**Screening crystals of space group C2/m that contain nitrogen for a set value of Debye temperature**

This search runs through 14 crystals of space group C2/m that contain nitrogen to find a Debye temperature of 368.0 K, allowing 10.0 K. Calculations with PET-OMat-S in UPET 0.3.1 are done for one crystal at a time.

The mean atomic mass of each candidate is already known and is listed below.

\begin{tabular}{lr}
\hline
candidate & mean atomic mass (u) \\
\hline
Zr2Hf2CN3 & 74 \\
Ta6CN2 & 125 \\
Sc5In2N7 & 39 \\
Hf2SiN3 & 71 \\
Zr5Hf2N7 & 65 \\
TiNb4N5 & 49 \\
Hf4CN3 & 96 \\
Sc2Al3InN6 & 31 \\
HfTiN2 & 64 \\
HfW5N6 & 98 \\
Hf2Ti3CN4 & 57 \\
AlIn4N5 & 56 \\
La4C2N5 & 59 \\
ZrW3N4 & 87 \\
\hline
\end{tabular}

The choice is guided by earlier results for crystals of space group C2/m that contain nitrogen. In these, a higher mean atomic mass mostly accompanies a lower Debye temperature.

1. For the first candidate, Zr5Hf2N7, the calculated Debye temperature is 551.3 K.
2. Since the value is too high, the search moves to a higher mean atomic mass. HfW5N6, with 98 u, gives 416.1 K.
3. The value lies above the target. Next comes Ta6CN2, which has a higher mean atomic mass, namely 125 u, and gives 363.1 K.

This crystal is the one sought, and the search ends.